Target: a mean nearest-neighbour distance of 2.602 Å within 0.006 Å. Candidates: 11 crystals of space group Fm-3m that contain sulfur. Calculations: PBE, VASP 6.6.1, one at a time. Already available for all candidates is the mean atomic mass:

```
candidate,mean atomic mass (u)
Ba3WS6,79
Mg2ScTaS6,47
ScTaPb2S6,83
NaPb2S6I,76
Cd3WS6,71
Sr2ZnWS6,62
K2TaNbS6,54
Sr2CoWS6,61
ScTaGe2S6,56
MnNi6S8,44
Cs2TaVS6,69
```

Trend for crystals of space group Fm-3m that contain sulfur from earlier results: higher mean atomic mass, mostly larger mean nearest-neighbour distance. The candidates are chosen accordingly. Run 1, Sr2CoWS6: 2.530 Å. Since the last result is too low, the next candidate has a higher mean atomic mass: Cd3WS6, at 71 u, giving 2.599 Å. This crystal is the one sought, and the search ends.